Adjustment of strain along the line at right angles to a shortest lattice vector under uniaxial stress to reach a target minimum direct gap in GaInS2 (single layer)

The search concerns GaInS2 (single layer) and asks which strain along the line at right angles to a shortest lattice vector under uniaxial stress brings its minimum direct gap to 2.179 eV, within 0.020 eV. The answer is obtained from PBE calculations in PySCF 2.15.1. All calculations used structures that had previously been relaxed with PBEsol. Calculations are available only at -1.5, 0, +1.5 and +3 %.

Initially, a run is made at 0 %. It returns 2.070 eV.

Since the result falls short of the target and the direction of the dependence is not yet known, a further run follows at −1.5 %. The result there is 2.172 eV.

The result meets the target of 2.179 eV within the tolerance, so the search stops after two runs.